Among 10 crystals of three elements, the aim was to find one with a band gap of 1.552 eV, within 0.200 eV. Each candidate was calculated separately with LDA in GPAW.

For each candidate, the mean nearest-neighbour distance was known from earlier calculations. The values were as follows.

| candidate | structure | mean nearest-neighbour distance (Å) |
|---|---|---|
| GaAlN2 | I-42d | 1.90 |
| TiSi2O6 | C2 | 1.64 |
| GaCuSe2 | I-42d | 2.37 |
| MgGeO3 | R-3 | 1.89 |
| YOs2Si2 | I4/mmm | 2.52 |
| BaCO3 | P6_3/mmc | 1.57 |
| AlGaMo6 | Pm-3 | 2.51 |
| In3BN4 | P3m1 | 1.91 |
| Cd4Te3Se | P-43m | 2.68 |
| Ta2AlC3 | Cmcm | 2.15 |

Since earlier results for crystals of three elements mostly paired a larger mean nearest-neighbour distance with a smaller band gap, this was used to decide which candidate to try.

I started with YOs2Si2, which gave 0.000 eV. The value was too low. The next candidate therefore had a smaller mean nearest-neighbour distance: Ta2AlC3, with 2.15 Å, which gave 0.000 eV. Because the result was too low, the search turned to a smaller mean nearest-neighbour distance. MgGeO3, with a mean nearest-neighbour distance of 1.89 Å, gave 4.179 eV. Since the result was above the target, I moved to a larger mean nearest-neighbour distance and took In3BN4 (1.91 Å). This gave 0.292 eV. To bring the value up, a candidate with a smaller mean nearest-neighbour distance was needed. The choice was GaAlN2, at 1.90 Å, and its result was 3.031 eV. In total, five runs were made. Judging from the results and the rule used for the search, the mean nearest-neighbour distance of the wanted crystal was expected to lie between 1.90 Å and 1.91 Å. None of the remaining candidates had a mean nearest-neighbour distance in this range, so the search ended there. The closest value had been 0.292 eV, obtained for In3BN4.